At which pressure does the band gap of GaSb (zinc blende) reach 0.44 eV, within 0.02 eV? WC calculations in FLEUR MaX-R8.1 are used to find out. The crystal structures had been relaxed with PBEsol before these calculations. The accessible settings are limited to 0, 2, 3 and 4 GPa.

The first run, at 0 GPa, gives 0.00 eV. At the end of the range, the first run fell short of the target. That leaves the settings on one side only. With 3 GPa, the result is 0.33 eV.

A straight line through the two latest results crosses the target at roughly 4.0 GPa. With 4 GPa as the nearest available setting, the run gives 0.44 eV. The tolerance is met, and the search concludes.